## A screen of crystals that contain hafnium for a chosen band gap

Which of 13 crystals that contain hafnium has a band gap of 5.0 eV, within 0.2 eV? The band gap is calculated for one candidate at a time with HSE06 in the unnamed plane-wave code. Before these calculations, the structures had been relaxed with a different method, r2SCAN.

The mean atomic mass of each candidate is already known and is listed below.

| candidate | mean atomic mass (u) |
|---|---|
| Ba2HfTiO6 (P4/mmm) | 59.70 |
| HfV2C3 (P-3m1) | 52.73 |
| HfTaNb2C2 (P3m1) | 94.88 |
| HfTi2RuO8 (Pm) | 41.94 |
| Hf3B2 (P4/mbm) | 111.42 |
| Hf2Al3Pd (R-3m) | 90.72 |
| HfTaV2Ge2 (P4mm) | 101.10 |
| HfSiSn2O8 (Cmmm) | 47.67 |
| HfGe2SnO8 (I-4) | 47.54 |
| HfO2 (Pnma) | 70.16 |
| Sr2ZrHfO6 (Fm-3m) | 54.09 |
| BaHfSn2O7 (Imma) | 60.48 |
| HfGeO4 (I4_1/a) | 52.52 |

In earlier results for crystals that contain hafnium, the band gap mostly falls as the mean atomic mass rises, so that a higher mean atomic mass goes with a smaller band gap. The candidates are chosen accordingly.

The first crystal to be calculated is HfTaV2Ge2, and the result is 0.0 eV.

Because the value is too low, the search turns to HfGeO4, which has a lower mean atomic mass (52.52 u). The calculation gives 6.2 eV.

The last two results, joined by a straight line, meet the target at a mean atomic mass of about 61.92 u. Of the remaining crystals, BaHfSn2O7 (60.48 u) is closest. It gives 3.8 eV.

From the last two points, a straight line predicts a mean atomic mass of roughly 56.50 u. The nearest remaining crystal is Sr2ZrHfO6, with 54.09 u. It yields 5.1 eV.

This value matches 5.0 eV within the tolerance, so this crystal is the one that was looked for.